Here is the search for a band gap of 4.9 eV, within 0.2 eV, among 15 crystals that contain boron. Each candidate was calculated in turn with r2SCAN+D3(BJ) in VASP 6.6.1. Before these calculations, I relaxed the structures with PBEsol. For guidance I had the mean atomic mass of all candidates already, as in this table.

\begin{tabular}{lrr}
\hline
candidate & structure & mean atomic mass (u) \\
\hline
AlBSbN & Pmc2\_1 & 43.39 \\
GaB3Sb2As2 & P3m1 & 61.94 \\
B2PN & R-3m & 16.65 \\
KBe2BO3F2 & R32 & 17.10 \\
KMg2BO3F2 & R32 & 20.50 \\
GaBSb2 & R3m & 81.01 \\
KCd2BO3F2 & R32 & 40.08 \\
LaBN2 & P-1 & 44.43 \\
AlBAsN & Pmc2\_1 & 31.68 \\
InBN2 & P-4m2 & 38.41 \\
InB3N4 & P-43m & 25.41 \\
KZn2BO3F2 & R32 & 29.63 \\
AlBPN & Pmc2\_1 & 20.69 \\
BN & zinc blende & 12.41 \\
BP & zinc blende & 20.89 \\
\hline
\end{tabular}

For crystals that contain boron, previous results suggest that the mean atomic mass and the band gap mostly move in opposite directions. Candidates with a higher mean atomic mass should therefore have a smaller band gap, and I chose on that basis. I started with GaBSb2, which gave 0.0 eV. Too low, so I picked KCd2BO3F2, whose mean atomic mass of 40.08 u is lower. Its result was 2.6 eV. That is too low, so the next candidate needed a lower mean atomic mass: AlBPN, with 20.69 u. It gave 1.0 eV. For AlBPN the result went the opposite way from what the mean atomic mass suggested, so the mean atomic mass is not the only factor. To bring the value up, I chose B2PN, with a lower mean atomic mass of 16.65 u, and it gave 0.0 eV. Against the rule of thumb, B2PN took the result further from the target, which shows that the mean atomic mass isn't all that matters. Since the result was too low, I moved to a crystal with a lower mean atomic mass, BN (12.41 u), and got 5.0 eV. That matches the target of 4.9 eV, so the search among the crystals ended here after five runs.